The search looks for the pressure that brings the lattice parameter a of FeC5O5 (C2/c) to 11.2122 Å within 0.0400 Å, using rVV10 calculations in the unnamed code. Only the settings 0, 1.5, 3 and 6 GPa are available for runs.

Run 1 at 0 GPa: 11.5305 Å. The current value is too high. Since pressure usually shortens the lattice parameters, the next run uses 1.5 GPa, which gives 11.2039 Å. This meets the target 11.2122 Å within the tolerance. The search ends here, after two runs. An exact value of 11.2122 Å would lie at about 1.46 GPa, by interpolation.